## Matching a prescribed density of states near the Fermi level within a set of crystals of space group Cmm2

The aim is a density of states near the Fermi level of 0.133 states/eV per atom (within 0.030 states/eV per atom) among 14 crystals of space group Cmm2. r2SCAN calculations in VASP treat one candidate at a time. Below, the candidates are listed with their known mean atomic mass.

```
candidate	mean atomic mass (u)
WMo	140
HfTiSiGe	82
TaSi3Ge2C2	54
NbMo	94
Ta5W3	182
Mg3Sb2As2P2	59
Si4GeSn3	68
ZrSi3Ge2C2	43
Si5GeC2	30
TiTaW2	149
TiNbSiGe	60
TaNbWMo3	124
AlIn3As2N2	69
W3Mo5	129
```

Within crystals of space group Cmm2, previous results link a higher mean atomic mass mostly to a higher density of states near the Fermi level. The next candidate is chosen with this in mind.

We begin with W3Mo5, obtaining 0.534 states/eV per atom. A lower mean atomic mass is needed, and AlIn3As2N2 (69 u) is calculated next, returning 0.120 states/eV per atom. Matching the target of 0.133 states/eV per atom, this crystal is the one sought, found after two runs.